**Finding a crystal of chosen volume per atom among crystals of three elements**

Calculations with LDA in SIESTA 5.4.2 are run on one candidate at a time to find which of 12 crystals of three elements has a volume per atom of 12.4 Å³, within 0.5 Å³.

The mean atomic mass of each candidate is already known and is listed below.

```
candidate  structure  mean atomic mass (u)
ScAl5N6         P3m1                 21.99
CuRh2Te4      spinel                111.40
LiInO2      I4_1/amd                 38.44
W2TeS3          Imm2                 98.58
Ge3SnSe4          Cm                 81.56
HfW2S6          P3m1                 82.06
Ga5InN6           Cm                 45.62
Zr5SiN8        F-43m                 42.59
Ni2Pd4Ge3       Amm2                 84.55
Ga2Ge2Se5      P-3m1                 75.51
LiGa2Pd      Heusler                 63.20
Al3Sb2As        Cmcm                 66.56
```

For crystals of three elements, earlier data link a higher mean atomic mass to a larger volume per atom in most cases, and this steers the selection.

1. A first calculation, for LiInO2, gives 10.7 Å³.
2. The result falls short, so a higher mean atomic mass is tried: Zr5SiN8, at 42.59 u, gives 12.3 Å³.

The result is close enough to the target, and the search among crystals stops here.